# Finding the share of P replaced by N that gives GaP (zinc blende) a chosen mean nearest-neighbour distance

The question now is at which share of P replaced by N the mean nearest-neighbour distance of GaP (zinc blende) reaches 1.95 Å, to within 0.02 Å. I answer it with PET-OMAD-S calculations in UPET 0.3.1. The runs I have available cover 0, 25, 50, 75 and 100 % and nothing in between.

At 25 % I obtain 2.15 Å. Too high, then. I do not yet know which way to move, so I try 75 %, which gives 2.03 Å.

I have not gone far enough yet, although the direction is right. At 100 % I get 1.95 Å. This is close enough to the target of 1.95 Å, and the search ends after three runs.

The next table gathers the runs described so far, listed in the order I ran them.

```
share replaced (%),mean nearest-neighbour distance (Å)
25,2.15
75,2.03
100,1.95
```